**Matching a set minimum direct gap within crystals that contain silicon**

For 14 crystals that contain silicon, the question is which one has a minimum direct gap of 2.52 eV, give or take 0.20 eV. The minimum direct gap of each candidate is calculated in turn with optB88-vdW in VASP. For the crystal structures, a prior relaxation with PBE was used. Below, each candidate is shown with its mean atomic mass, which is available in advance.

```
candidate,structure,mean atomic mass (u)
Si5Ge,P3m1,36
Si3Ge,P2/m,39
TiSi2O6,C2,22
Si3N4,P31c,20
SiO2,P6_222,20
SiO2,fluorite,20
Hf3Si3N8,P-6,52
Si7Ge5,P3m1,47
TiSiC2,P6_3mc,25
Si9Ge,Cm,33
SiGePbO6,P2,45
Si4SnC5,P3m1,29
ZrSiGeO6,P2,32
HfSiC2,P6_3mc,58
```

For crystals that contain silicon, earlier results suggest that the minimum direct gap is mostly smaller where the mean atomic mass is higher. Candidates are chosen with this in mind.

The first candidate is Si7Ge5, and its minimum direct gap comes out as 0.68 eV. The result falls short of the target. Moving to a lower mean atomic mass, the next candidate is Si9Ge (33 u), which gives 1.03 eV. Since the value is below the target, a candidate with a lower mean atomic mass is chosen: TiSi2O6, at 22 u. Its result is 4.16 eV. A straight line through the last two results puts the target at a mean atomic mass of about 28 u. Of the remaining candidates, Si4SnC5 comes nearest (29 u), and it gives 2.42 eV. This is the crystal that was looked for, so the search ends here.